The runs below search 11 crystals that contain zinc for one with an effective electron mass of 0.30 mₑ, within 0.02 mₑ. Candidates are taken in turn, and each is calculated with PBEsol in VASP 6.6.1.

For each candidate, the band gap is already available from earlier calculations and is collected in the table that follows.

| candidate | structure | band gap (eV) |
|---|---|---|
| MgZn2Cd2O5 | Cm | 0.43 |
| ZrZnBr6 | R-3 | 1.81 |
| MgHf4ZnO10 | Amm2 | 4.36 |
| Mg3Zn6Cd3Se11S | P31m | 0.90 |
| CsKZnS2O6 | R3m | 3.96 |
| Zn2SiO4 | spinel | 2.50 |
| Zn5Te2S3 | C2 | 1.48 |
| ZnBeGe2N4 | I-4 | 2.40 |
| MgZn2SnO4 | Pm | 1.08 |
| ZnBe3SeO3 | Pm | 0.32 |
| ZnAg6Cl8 | Fm-3m | 0.98 |

For crystals that contain zinc, earlier results show that the band gap and the effective electron mass mostly rise together, with a larger band gap usually meaning a larger effective electron mass. This pattern guided which candidates were tried. Calculating ZnBeGe2N4 first yields an effective electron mass of 0.25 mₑ. To bring the value up, the search turns to CsKZnS2O6, which has a larger band gap of 3.96 eV. Its result is 0.53 mₑ. According to a linear estimate based on the last two results, a band gap of about 2.68 eV should meet the target. Of the remaining candidates, Zn2SiO4 lies closest at 2.50 eV, and the calculation returns 0.30 mₑ. With this the search ended, since this crystal meets the target of 0.30 mₑ, after three runs in total.